Which of the crystals of two elements has the density we are after?

Which of 10 crystals of two elements has a density of 9.618 g/cm³, within 0.200 g/cm³? To find out, we calculate the density with LAK in VASP 6.6.1, one candidate at a time.

Each candidate's mean atomic mass is known in advance, as the table shows:

<table>
<tr><th>candidate</th><th>structure</th><th>mean atomic mass (u)</th></tr>
<tr><td>VNi3</td><td>I4/mmm</td><td>56.8</td></tr>
<tr><td>Mo2C</td><td>P-31m</td><td>68.0</td></tr>
<tr><td>NbGe2</td><td>P6_222</td><td>79.4</td></tr>
<tr><td>ScAs</td><td>rock salt</td><td>59.9</td></tr>
<tr><td>MgSc</td><td>CsCl type</td><td>34.6</td></tr>
<tr><td>SiGe</td><td>R-3m</td><td>50.4</td></tr>
<tr><td>GeC</td><td>P3m1</td><td>42.3</td></tr>
<tr><td>MgAu</td><td>CsCl type</td><td>110.6</td></tr>
<tr><td>MoB2</td><td>P6/mmm</td><td>39.2</td></tr>
<tr><td>MoO3</td><td>ReO3 type</td><td>36.0</td></tr>
</table>

Past results for crystals of two elements point the way, since a higher mean atomic mass in these crystals has mostly come with a higher density.

1. The first candidate is MgSc, with a density of 2.434 g/cm³.
2. The result is below the target, so we turn to a crystal with a higher mean atomic mass, namely NbGe2 (79.4 u), which gives 7.857 g/cm³.
3. Since the value falls short, we look for a higher mean atomic mass and choose MgAu, with 110.6 u. Its result is 10.103 g/cm³.

After three runs, the search comes up empty. Going by the results so far and the rule that guided the search, the crystal we want should have a mean atomic mass between 79.4 u and 110.6 u, yet none of the remaining candidates falls in that window. The closest result was that of MgAu, at 10.103 g/cm³.